## Tuning the lattice parameter c of MgAg2 (Cmcm) by varying the pressure

The question was at which pressure MgAg2 (Cmcm) would have a lattice parameter c of 4.6999 Å, to within 0.0080 Å. Calculations with PBEsol in GPAW 26.7.0 were used to answer it. For this question, the available settings were 0, 4, 8 and 12 GPa, and each run used one of these values.

I started at 8 GPa, which gave 4.6453 Å. At this point the value was too low. From physics, pressure usually shortens the lattice parameters. Following this, 4 GPa was run next and gave 4.7004 Å. The result was within the tolerance, and the search ended here after two runs. Interpolating between the runs, exactly 4.6999 Å would have been reached at about 4.04 GPa.